# Sc2InN3 (C2/m): uniaxial stress as controlled by strain along [001] under uniaxial stress

Target: a uniaxial stress of -2.124 GPa ± 0.400 GPa for Sc2InN3 (C2/m). The setting varied is strain along [001] under uniaxial stress, and each run is a PET-OMat-S calculation in UPET. The available settings are limited to -1.5, -0.75, +0.75 and +1.5 %.

Run 1 is at +0.75 % and gives 2.134 GPa.

The value so far is too high. Since more stretching needs more tensile stress, the next run used -0.75 %, which gave -2.196 GPa.

As this is close enough to the target of -2.124 GPa, no further runs were needed.

By interpolation, the value of exactly -2.124 GPa corresponds to roughly -0.725 %.